## A target density among crystals that contain nickel

This search runs through 10 crystals that contain nickel, one calculation at a time, until one has a density of 5.9 g/cm³, within 0.1 g/cm³. All calculations use PBE in CP2K 2026.2. The mean atomic mass of every candidate is already known and is listed in the table below.

```
candidate          mean atomic mass (u)
Al4Ni3Pt (P4/mmm)                  59.9
NiPt2Si6 (P-3m1)                   68.6
YNiBC (P4/nmm)                     42.6
Li3NiC4 (Immm)                     15.9
Mn3NiN (P4/mmm)                    47.5
NiPdSiGe (Pmn2_1)                  66.5
Ti2NiMo3 (Cm)                      73.7
InNiAu2Sn (P3m1)                  137.2
Ni3PtSi2Ge2 (Pm)                   71.6
AlCd3Ni3As (Pmm2)                  76.9
```

Earlier results for crystals that contain nickel show that those with a higher mean atomic mass mostly have a higher density as well. This trend guides the choice among the candidates.

For Al4Ni3Pt, tried first, the density is 7.8 g/cm³.

This is too high, so the next candidate should have a lower mean atomic mass: YNiBC, with 42.6 u. It gives 5.8 g/cm³.

With this, the target of 5.9 g/cm³ is met within the tolerance, and the search among the crystals is over.